Among 11 crystals of space group Fm-3m, a crystal with a volume per atom of 16.61 Å³, within 0.70 Å³, was sought by calculating the volume per atom of one candidate after another with PBE in GPAW 26.7.0. Each candidate's mean atomic mass, which is known in advance, appears in the following table.

| candidate | mean atomic mass (u) |
|---|---|
| Cs2CuAsCl6 | 61.70 |
| Tl3IrF6 | 91.93 |
| Cs2CuAsBr6 | 88.37 |
| Cs2NaGaF6 | 47.25 |
| Al7Ga | 32.32 |
| K2AlAgCl6 | 42.57 |
| CsRbCd2F6 | 55.72 |
| Cs2CuAsI6 | 116.57 |
| CsTlF3 | 78.86 |
| BaSrTi2O6 | 41.67 |
| ScTaPb2O6 | 73.63 |

The choice was guided by earlier results for crystals of space group Fm-3m, in which a higher mean atomic mass usually accompanied a larger volume per atom.

1. Starting with Cs2NaGaF6, the calculation gives a volume per atom of 17.37 Å³.
2. Since the value exceeds the target, the next candidate is K2AlAgCl6, whose mean atomic mass is lower at 42.57 u. Its result is 25.96 Å³.
3. With K2AlAgCl6, the result moved away from the target despite the rule of thumb, a sign that the mean atomic mass does not account for everything. Since the value exceeds the target, the next candidate is Al7Ga, whose mean atomic mass is lower at 32.32 u. Its result is 16.74 Å³.

This crystal is therefore the one that was sought, and the search ended there.